This search looks for the biaxial strain in the (110) plane at which the volume per atom of FeCo (CsCl type) comes to 10.93 Å³, within 0.03 Å³, using LDA in the unnamed plane-wave code. The available runs cover 0, +1.5, +3 and +4.5 % and no other settings.

A first run at +1.5 % returns 10.76 Å³.

The value so far is too low. Since stretching a crystal usually gives it more volume, the search moves to +3 %, which gives 10.95 Å³. This value falls within the tolerance, and the search concludes.